**Tuning the lattice parameter b of SbSBr (Pnma) by share of Sb replaced by Bi**

For SbSBr (Pnma), we search for the share of Sb replaced by Bi that gives a lattice parameter b of 4.021 Å within 0.006 Å. The runs use PBE+D3(BJ) in GPAW 26.7.0. Calculations are available only at 0, 25, 50, 75 and 100 %.

We start at 100 %. This gives 4.054 Å.

The search began at an end of the available settings. That result exceeds the target. The next candidate is 75 %, on the only side left. It yields 4.018 Å. The tolerance is met, and the search ends here.